The aim is to find, among 10 crystals of space group P4/nmm that contain germanium, a crystal whose density of states near the Fermi level is within 0.02 states/eV per atom of 0.19 states/eV per atom. Each candidate is calculated in turn with PBE in Quantum ESPRESSO. The mean nearest-neighbour distance of each candidate, known from earlier calculations, is listed below.

| candidate | mean nearest-neighbour distance (Å) |
|---|---|
| Be2CdGe2 | 2.490 |
| TaPtGe | 2.636 |
| TiPdGe | 2.611 |
| TaPdGe | 2.636 |
| PdSiGe | 2.566 |
| PdIrGe | 2.443 |
| NiPdGe | 2.417 |
| PdMoGe | 2.604 |
| MnAlGe | 2.535 |
| CaBe2Ge2 | 2.495 |

Among crystals of space group P4/nmm that contain germanium, a larger mean nearest-neighbour distance has mostly gone with a higher density of states near the Fermi level in earlier results. The choice is guided by this.

TiPdGe comes first and gives 0.84 states/eV per atom. The value exceeds the target, so NiPdGe, with a smaller mean nearest-neighbour distance of 2.417 Å, comes next and gives 0.18 states/eV per atom. It is thus the crystal sought, identified after two runs.